The question here is at which pressure the lattice parameter a of Si2SnCO8 (P3m1) comes to 5.2700 Å, to within 0.0040 Å. Calculations with PET-OMat-S in UPET 0.3.1 are used to find it. Keep in mind that runs are possible at 0, 1.5, 3, 4.5 and 6 GPa and at no other settings.

We begin at 0 GPa, which gives 5.2940 Å. The result is too high. Physics helps with the next choice here: pressure usually shortens the lattice parameters. Following this, we move to 1.5 GPa, which gives 5.2726 Å. That lies close enough to the target of 5.2700 Å, and the search is complete after two runs.